### Screening films that contain carbon for a target ionisation energy

The aim is to find which of 11 films that contain carbon has an ionisation energy of 3.10 eV, within 0.07 eV. The ionisation energy is calculated with PBE in VASP, one candidate at a time. Each candidate's mean nearest-neighbour distance, as obtained in earlier calculations, is given in the table.

| candidate | crystal structure | film | mean nearest-neighbour distance (Å) |
|---|---|---|---|
| Si3Pb2C5(100) | C2 | 15.0 Å | 1.93 |
| Si5SnC6(10-10) | P31m | 4.8 Å | 1.83 |
| SiPbC2(11-20) | P6_3mc | 6.8 Å | 1.82 |
| NaLiC2(100) | Imm2 | 6.1 Å | 1.81 |
| Cs2SeC2SN2(100) | – | 8 Å, Se at the surface | 1.83 |
| MgAl2C2(10-11) | P-3m1 | 10.5 Å | 2.08 |
| BaMgC2O6(11-20) | R-3m | 10.2 Å | 1.51 |
| Si3SnC4(11-20) | R3m | 8.1 Å | 1.88 |
| TaSiC2(11-20) | R3m | 6.4 Å | 1.89 |
| Al2CO(11-20) | P-6m2 | 6.9 Å | 1.93 |
| HfC(110) | zinc blende | 14.3 Å | 2.14 |

Among films that contain carbon, a larger mean nearest-neighbour distance has mostly gone with a lower ionisation energy in earlier results. The search uses this as a guide.

The first candidate is TaSiC2(11-20), with an ionisation energy of 4.24 eV.

Since the value exceeds the target, MgAl2C2(10-11) follows, with a larger mean nearest-neighbour distance (2.08 Å) and a result of 3.61 eV.

The result is too high. Next is HfC(110), whose mean nearest-neighbour distance is larger (2.14 Å), giving 3.12 eV.

The result meets the target of 3.10 eV within tolerance, and the search ends with this crystal after three runs.